Which of 8 crystals of three elements has an elastic constant C13 of 154.35 GPa, within 3.00 GPa? To answer this, we run PET-MAD-S 1.6 calculations in UPET, one candidate at a time. Earlier calculations give the mean nearest-neighbour distance of each candidate, as listed below.

```
candidate,mean nearest-neighbour distance (Å)
NaCuBr2 (P4/mmm),2.8026
Ga2CS (R3m),2.0644
K2Ga3Cd3 (R3m),2.9553
ZnPbTe2 (R-3m),2.9932
Y2PCl3 (P4/mmm),2.6858
ZrSi4C5 (I-4),1.9135
Sr2HgPt (R3m),3.0036
Hf3Nb2C5 (I4/mmm),2.2598
```

The choice follows a trend from earlier results. In crystals of three elements, the elastic constant C13 is mostly lower when the mean nearest-neighbour distance is larger.

The first candidate is Y2PCl3, and its elastic constant C13 is 3.98 GPa.

With the result below the target, we turn to a smaller mean nearest-neighbour distance. The candidate ZrSi4C5 has a mean nearest-neighbour distance of 1.9135 Å and gives 152.30 GPa.

The result falls within the tolerance, so this is the crystal the search is after.